We have 12 crystals of space group Imm2 that contain phosphorus. We want one with a Young's modulus of 69 GPa, give or take 3 GPa. Each candidate is calculated in turn, using PET-OMat-S in UPET. Earlier calculations give the volume per atom of each candidate. They are listed below.

```
candidate	volume per atom (Å³)
GaIn2Sb2P	30.7
AlGa2As2P	22.7
Al3AsPN	17.4
Al2InAsP2	23.4
TaNb2P3	16.1
GaIn4As2P3	26.5
In3SbP2	29.5
Al3In2P5	22.9
Al4In4Bi4As3P	30.8
Ga7As2P3N2	18.7
AlIn4P5	25.2
In3AsP2	27.5
```

Among crystals of space group Imm2 that contain phosphorus, a larger volume per atom mostly goes with a lower Young's modulus. This guides our choice. First up: Ga7As2P3N2. We get a Young's modulus of 130 GPa. Since the value exceeds the target, the next candidate should have a larger volume per atom. This is Al2InAsP2, at 23.4 Å³, which yields 97 GPa. A linear estimate from the last two results points to a volume per atom near 27.4 Å³. The closest remaining candidate is In3AsP2, with 27.5 Å³. Its result is 75 GPa. Draw a straight line through the last two results. It puts the target at a volume per atom of about 28.6 Å³. Of the candidates left, In3SbP2 comes nearest, at 29.5 Å³. It gives 67 GPa. This crystal meets the target, 69 GPa, and we stop after four runs.